## Selecting from crystals that contain silicon by maximum zone-centre phonon frequency without LO shift

The question is which of 10 crystals that contain silicon reaches a maximum zone-centre phonon frequency without LO shift of 375 cm⁻¹, with a tolerance of 20 cm⁻¹. PBEsol calculations in VASP test one candidate at a time. Earlier calculations give the volume per atom of each candidate, as listed below.

```
candidate      structure  volume per atom (Å³)
TiNiSi      half-Heusler                  14.0
LuNi2Si2          I4/mmm                  14.1
MoSiO4              Cmmm                   9.3
MnSiO3               R-3                   9.4
HfSiO4              Pmmm                  10.3
Li2HgSiTe4         I-42m                  29.7
NiPdSiGe            Pmm2                  13.4
ZrIrSi3             I4mm                  15.9
Hf2SiGeO8           Cmmm                  10.5
Si3Ge              P-6m2                  20.6
```

For crystals that contain silicon, earlier results show that the maximum zone-centre phonon frequency without LO shift is mostly lower when the volume per atom is larger, so the next candidate is chosen with that in mind.

1. The first candidate is Hf2SiGeO8, and its maximum zone-centre phonon frequency without LO shift comes out as 827 cm⁻¹.
2. Since the value is too high, Si3Ge follows, with its larger volume per atom of 20.6 Å³. The result is 492 cm⁻¹.
3. Too high, so the search moves to a larger volume per atom. Li2HgSiTe4, at 29.7 Å³, gives 375 cm⁻¹.

This crystal meets the target within the tolerance, which ends the search.